Here we search for the share of N replaced by P that gives MgZnSi2N4 (P2_1) a lattice parameter c of 7.481 Å, within 0.050 Å. Each run is a calculation with PBE in the unnamed code. One practical point before we go on: calculations can be done only at 0, 37.5, 62.5, 75 and 100 %.

Our first run is at 62.5 %. It gives 7.344 Å. We are below the target, and one run is not enough to know the direction. So the next run is at 100 %, and it gives 7.831 Å. A linear estimate based on the last two runs points to about 73 %. At 75 %, the nearest available setting, the result is 7.466 Å. We have hit the target of 7.481 Å closely enough, so no more runs are needed. In total the search took three runs.

For an overview, the following table collects all the runs in the order they were carried out.

| share replaced (%) | c (Å) |
|---|---|
| 62.5 | 7.344 |
| 100 | 7.831 |
| 75 | 7.466 |